The question is which of 8 films that contain indium has an ionisation energy of 4.698 eV, to within 0.030 eV. Candidates are calculated one after the other with PBEsol in PySCF. The crystal structures were relaxed beforehand with r2SCAN. Previous calculations have determined the band gap of all candidates. The table gives these results.

| candidate | crystal structure | film | band gap (eV) |
|---|---|---|---|
| KInS2(11-20) | R-3m | 7.9 Å | 2.35 |
| In2AgAsSe2(100) | I-4m2 | 4.3 Å | 0.28 |
| In3SbAsP(010) | Imm2 | 8.9 Å | 0.58 |
| Sc3InN4(100) | I4/mmm | 4.5 Å | 1.35 |
| AlIn2Sb2As(010) | Imm2 | 13.2 Å | 0.36 |
| In5Sb3As2(11-20) | R3m | 9.0 Å | 0.74 |
| InBSb2(11-20) | P3m1 | 8.1 Å | 0.21 |
| InAgSe2(11-20) | R-3m | 3.9 Å | 2.40 |

Earlier work on films that contain indium links the band gap to the ionisation energy. Where the band gap is larger, the ionisation energy is mostly higher as well. This guides the selection. The first candidate is InBSb2(11-20). Its ionisation energy comes out as 4.426 eV. The target lies above this value. The next crystal should have a larger band gap, and In3SbAsP(010), at 0.58 eV, is chosen. Its result is 4.712 eV. It meets the target of 4.698 eV within the tolerance. The search ends after two runs.